The task is to find the strain along [11-20] under uniaxial stress at which HgCdTe2 (P3m1) has a volume per atom of 33.848 Å³, within 0.020 Å³, using Stillinger-Weber calculations in LAMMPS. Here the choice is restricted: a run can be set up at -3, -2, -1 and 0 %, but nowhere else.

To begin with, a calculation at -3 % yields 33.453 Å³. It is well established that stretching a crystal usually gives it more volume. Given that the current value is too low, -1 % is the natural next choice, and it yields 33.714 Å³.

Drawing a straight line through the last two results points to roughly 0.0 %. The closest setting on offer, 0 %, yields 33.839 Å³. That is within the tolerance, so the search ends after three runs.